The biaxial strain in the (0001) plane at which Ga3InN4 (P3m1) attains a chosen volume per atom

The aim here is to find the biaxial strain in the (0001) plane at which Ga3InN4 (P3m1) has a volume per atom of 12.192 Å³ to within 0.010 Å³. We address this with LDA in CP2K. Runs are available at -0.5, 0, +0.5 and +1 % and at no other settings.

Our first calculation was done at +0.5 %. It yields 12.281 Å³. The value so far is too high. Since stretching a crystal usually gives it more volume, the next run moved to -0.5 %, which gave 12.103 Å³.

From a straight line through the last pair of results, the target should be reached near 0.00 %. The nearest setting available to us is 0 %, and it yields 12.192 Å³. This meets the target of 12.192 Å³ within the tolerance, which concludes the search.

The following table brings together each of these runs in the order they were made.

| strain (%) | volume per atom (Å³) |
|---|---|
| 0.5 | 12.281 |
| -0.5 | 12.103 |
| 0 | 12.192 |